Calculations with SevenNet at the SevenNet-l3i5 level are employed to determine the biaxial strain in the (001) plane at which the strain normal to the plane of MnPt7 (Cmmm) equals −2.26 % within 0.20 %. Calculations are available only at -1.5, -0.75, +0.75 and +1.5 %, so the answer has to be drawn from these settings.

A calculation at −0.75 % provides the starting value of 1.08 %. The result so far was too high, and since a crystal that is stretched in a plane usually gets thinner across it, the next run used +1.5 %, which gave −2.14 %. This value is within the tolerance of the target, so no further runs were needed, and the search was complete after two runs.